Finding the share of Na replaced by Li that gives Na3Sb (P6_3/mmc) the wanted maximum zone-centre vibration frequency

I am looking for the share of Na replaced by Li at which the maximum zone-centre vibration frequency of Na3Sb (P6_3/mmc) comes to 349.0 cm⁻¹ (within 10.0 cm⁻¹), using LDA in SIESTA. Runs are possible only at 0, 33.3, 66.7, 83.3 and 100 %, so the answer has to come from these settings.

I started at 83.3 %, which gives 410.4 cm⁻¹.

The value is too high so far. With only one point the direction is unknown, so next I calculated at 66.7 % and got 379.9 cm⁻¹.

I kept going in the same direction, to 33.3 %, since the last step was not large enough. This gave 345.1 cm⁻¹.

This meets the target within the tolerance, so I concluded the search after three runs.